I want the strain along [010] under uniaxial stress at which TiPd (Pmma) has a density of states near the Fermi level of 1.22 states/eV per atom, to within 0.01 states/eV per atom. To find it, I run r2SCAN calculations in VASP 6.6.1. The settings available to me are 0, +1.5, +3 and +4.5 %, and nothing in between.

The first run, at 0 %, gives 1.04 states/eV per atom. I began with the setting at the end of the range. The value there is too low, so the remaining candidates all lie on one side, and I continue with +1.5 %, which gives 1.09 states/eV per atom.

I draw a straight line through the last two results. It meets the target near +5.4 %, so I run at +4.5 %, the closest setting, and get 1.22 states/eV per atom. That is close enough to the target of 1.22 states/eV per atom, and I stop.